Which pressure gives NiAs (NiAs type) a density of states near the Fermi level of 0.495 states/eV per atom? A result within 0.005 states/eV per atom counts as a hit. Runs are made with PBEsol in GPAW. The runs are limited to 0, 5, 10 and 15 GPa.

We begin with 0 GPa. This gives 0.568 states/eV per atom.

The first run was made at an extreme setting. Its result was too high. That leaves only the settings on one side. The next choice is 10 GPa, which gives 0.498 states/eV per atom.

The tolerance is met. The search took two runs in total.